Searching crystals that contain titanium for a given formation energy

The task is to find, among 13 crystals that contain titanium, a crystal with a formation energy of −0.870 eV/atom within 0.100 eV/atom. We use r2SCAN in the unnamed code and treat the candidates one by one.

The starting point is the mean nearest-neighbour distance of each candidate, which earlier calculations supply as follows.

```
candidate  structure  mean nearest-neighbour distance (Å)
TiCo6Mo        P-6m2                                2.442
TiSnS4           I-4                                2.296
CaTiF6         Fm-3m                                1.918
HfTi2MoO8       Cmmm                                1.979
TiSiO4            P2                                1.683
TiWO5           I4mm                                1.842
TiMo3N4        P-6m2                                2.139
TiAgIrRu        P3m1                                2.687
HfTi3N4         Pmmm                                2.128
KScTi2O6      P4/mmm                                2.057
KBaTi2O6       Fm-3m                                2.146
Ti3In       P6_3/mmc                                2.928
Ti2MoCN2        I4mm                                2.092
```

Among crystals that contain titanium, a larger mean nearest-neighbour distance mostly goes with a higher formation energy, as earlier results show. The search uses this relation to choose its candidates.

The search starts with TiWO5. Its formation energy is −2.560 eV/atom. Too low a value calls for a larger mean nearest-neighbour distance. With 2.296 Å, TiSnS4 fits, and its calculation yields −0.851 eV/atom. The search ends with TiSnS4, whose value of −0.851 eV/atom matches the target.